At which share of Pt replaced by Au does the volume per atom of Pt (fcc) come to 15.58 Å³, within 0.10 Å³? This is answered by PBE calculations carried out in ABINIT. Results can be obtained at 0, 25, 50, 75 and 100 % and at no intermediate or additional settings.

A first run is made at 100 %, giving 17.98 Å³. A result above the target was obtained at the very first setting, which lay at one end of the range. Only one direction was therefore left open, and 75 % was run next, giving 17.30 Å³. The direction was right, but the change was too small. At 50 %, further on, 16.71 Å³ is obtained. Linear estimation from the last two runs gives about 2 %. The run is made at 0 %, the closest available, with the result 15.63 Å³. This is within the tolerance, and the search ends.